Here 9 films that contain chlorine are searched for an electron affinity of 3.47 eV, within 0.10 eV. HSE06@PBE runs in GPAW take them one after another. Structures come from an earlier relaxation with PBEsol. The band gap of every candidate is known from earlier calculations and listed below.

```
candidate,crystal structure,film,band gap (eV)
Cs2TeCl6(111),Fm-3m,18.1 Å,3.48
Na2CdCl4(010),Pbam,17.7 Å,5.21
Ca3Mg2Cl10(001),–,"10 Å, Mg at the surface",6.39
NaAgBrCl(11-20),R3m,8.1 Å,3.74
BiSeCl(001),Pnma,7.5 Å,2.55
RbCl(110),CsCl type,8.2 Å,5.45
Li5BrCl4(010),Immm,7.7 Å,5.89
ZnCl2(100),Pna2_1,9.6 Å,4.76
K4NaCl5(001),I4/m,12.3 Å,6.27
```

Among films that contain chlorine, those with a larger band gap mostly have a smaller electron affinity, according to earlier results. The choice follows that. The first candidate is Ca3Mg2Cl10(001). Its electron affinity comes out as 2.13 eV. Too low. A crystal with a smaller band gap comes next: ZnCl2(100), at 4.76 eV. It gives 3.43 eV. This is the crystal that was looked for.